## Co2Ni3Si10 (R-3m): adjusting biaxial strain in the (0001) plane to reach a set volume per atom

The volume per atom of Co2Ni3Si10 (R-3m) should come to 12.70 Å³, within 0.03 Å³. The biaxial strain in the (0001) plane that achieves this is sought with PBEsol in VASP 6.6.1. Runs are possible only at -1.6, -0.8, 0, +0.8 and +1.6 %.

Run one: +1.6 %, giving 13.00 Å³. So far the result is too high, and stretching a crystal usually gives it more volume. That points to 0 %, which gives 12.72 Å³. Here the search ends, since the result is within the tolerance.